**Identification of a crystal with a specified band gap among crystals of space group P3m1**

Among 12 crystals of space group P3m1, the one with a band gap of 2.3 eV, within 0.1 eV, is sought. The band gap is calculated with HSEsol in VASP 6.6.1 for one candidate at a time. These calculations were performed on structures that had already been relaxed at the PBE level. Known values of the mean atomic mass for the candidates are collected in the table below.

| candidate | mean atomic mass (u) |
|---|---|
| Al2AsP | 39.96 |
| AlGa2As3 | 65.20 |
| AlGa2P3 | 43.23 |
| CsScWMoO8 | 48.80 |
| AlGa2N3 | 34.74 |
| ScAlIn2N4 | 44.70 |
| BaZn2TeC | 81.54 |
| ZnCdHgTe3 | 126.86 |
| YInN2 | 57.94 |
| Zn2Cd2SeS3 | 66.34 |
| Sc2AlInN4 | 35.97 |
| CuAgCl2 | 60.58 |

Earlier results for crystals of space group P3m1 show that those with a higher mean atomic mass mostly have a smaller band gap. This is used to guide the choice of candidates.

The search starts with Sc2AlInN4, which gives 2.6 eV. This result is above the target, so a crystal with a higher mean atomic mass is taken next: AlGa2P3, whose mean atomic mass is 43.23 u. It gives 2.2 eV. The search ends here, since this crystal reaches the target of 2.3 eV within the tolerance after two runs.